For ZrSnS4 (single layer), the biaxial strain in its plane is sought that gives an ionisation energy of 6.64 eV to within 0.01 eV. Each setting is evaluated with LDA in CP2K. Calculations are available only at -0.5, 0, +0.5 and +1 %, so the question can be answered only for these settings.

The first run, at +0.5 %, gives 6.68 eV. Too high a value after one run leaves the direction open, so -0.5 % is tried next and gives 6.60 eV. The last two runs, joined by a straight line, point to roughly 0.00 %. Since 0 % is the nearest setting available, it is calculated next and gives 6.64 eV. With this value inside the tolerance, no further runs are needed.